Which of 17 crystals of space group P31m that contain nitrogen reaches a lattice parameter a of 6.04 Å, within 0.03 Å? To answer this, the lattice parameter a is calculated with PET-OMat-S+D3(BJ) in UPET 0.3.1, one candidate after another.

The search can draw on the mean atomic mass, known for every candidate and set out in the table below.

<table>
<tr><th>candidate</th><th>mean atomic mass (u)</th></tr>
<tr><td>Al2Ga9InN12</td><td>40</td></tr>
<tr><td>Sc2Al3InN6</td><td>31</td></tr>
<tr><td>In5BN6</td><td>56</td></tr>
<tr><td>GaIn2B3P3N3</td><td>39</td></tr>
<tr><td>Sc5AlN6</td><td>28</td></tr>
<tr><td>Mg3SiSn2N6</td><td>35</td></tr>
<tr><td>AlGa9In2N12</td><td>44</td></tr>
<tr><td>Mg3Si2SnN6</td><td>28</td></tr>
<tr><td>Al2GaB3P3N3</td><td>24</td></tr>
<tr><td>GaIn5N6</td><td>61</td></tr>
<tr><td>ScIn5N6</td><td>59</td></tr>
<tr><td>AlGa3In2N6</td><td>46</td></tr>
<tr><td>AlGa5N6</td><td>38</td></tr>
<tr><td>ZrTi2Zn3N6</td><td>39</td></tr>
<tr><td>AlB5N6</td><td>14</td></tr>
<tr><td>AlGa2In3N6</td><td>50</td></tr>
<tr><td>AlIn5N6</td><td>57</td></tr>
</table>

The choice of candidates is guided by earlier results for crystals of space group P31m that contain nitrogen, in which the lattice parameter a is mostly larger where the mean atomic mass is higher. The search opens with Al2GaB3P3N3, for which the lattice parameter a comes to 5.48 Å. With the value too low, the next choice is AlGa3In2N6, which has a higher mean atomic mass of 46 u and gives 5.72 Å. Because the value is below the target, AlIn5N6 is tried next, since its mean atomic mass of 57 u is higher. It returns 6.02 Å. This crystal thus meets the target of 6.04 Å, which concludes the search.